**The search for a given effective hole mass among crystals of space group P-6m2**

Among 11 crystals of space group P-6m2, one with an effective hole mass of 0.520 mₑ within 0.040 mₑ is sought. Candidates are calculated one after the other with r2SCAN using the unnamed code. Values of the band gap, obtained in earlier calculations, are available for all candidates and are given below.

\begin{tabular}{lr}
\hline
candidate & band gap (eV) \\
\hline
K3Li3Bi2 & 0.6 \\
Sc2AlGaO6 & 3.9 \\
Lu2GaInO6 & 2.6 \\
RbPb2AsBr2 & 0.4 \\
La2BeSb2S & 0.5 \\
RbSr2AsBr2 & 0.9 \\
Sc2AlInO6 & 3.0 \\
Na6BiSb & 0.6 \\
ScAlN2 & 2.2 \\
Sc2AlBiO6 & 2.3 \\
Pb6SeS5 & 1.6 \\
\hline
\end{tabular}

For crystals of space group P-6m2, previous results suggest that the band gap and the effective hole mass tend to rise together: those with a larger band gap mostly have a larger effective hole mass. This serves as a guide in the present search. For RbSr2AsBr2, the first crystal considered, the effective hole mass comes out as 0.869 mₑ. Since the result exceeds the target, the next candidate is chosen with a smaller band gap. This is RbPb2AsBr2, with a band gap of 0.4 eV, and its calculation yields 0.454 mₑ. The straight line defined by the last two results reaches the target at a band gap of approximately 0.5 eV. The next calculation is therefore made for La2BeSb2S, whose band gap of 0.5 eV is closest, and gives 0.526 mₑ. With this result, the crystal sought has been found, the target of 0.520 mₑ having been met after three runs.